The aim here is to find the biaxial strain in the (001) plane that gives K2ReBr6 (Fm-3m) a density of 4.002 g/cm³, within 0.007 g/cm³. I ran the calculations with PBE in VASP. The available settings are -1.2, 0, +1.2 and +2.4 %. No runs are possible between or beyond these values.

The first run, at 0 %, gave 4.093 g/cm³.

At this point the result was too high. It is known that stretching a crystal usually lowers its density, and that told me which side to search on. The next setting was +2.4 %, with a result of 4.004 g/cm³. Since this lies within the tolerance, no further runs were needed. The search took two runs in total.